For NaInSe2 (R-3m), the mean nearest-neighbour distance depends on the pressure. We look for the setting that gives 2.8044 Å, within 0.0030 Å, using PBE+D3 in VASP. Only a fixed set of settings can be run: 0, 1, 2 and 4 GPa.

The first run, at 0 GPa, gives 2.8362 Å.

Here the result is too high. Since pressure usually brings the atoms closer together, we can tell where to look rather than guess. The next run uses 1 GPa, and it yields 2.8190 Å.

A linear estimate from the last two runs puts the target at about 1.8 GPa. The closest setting we can use is 2 GPa, and it gives 2.8035 Å.

That value is near enough to the target, so we stop after three runs.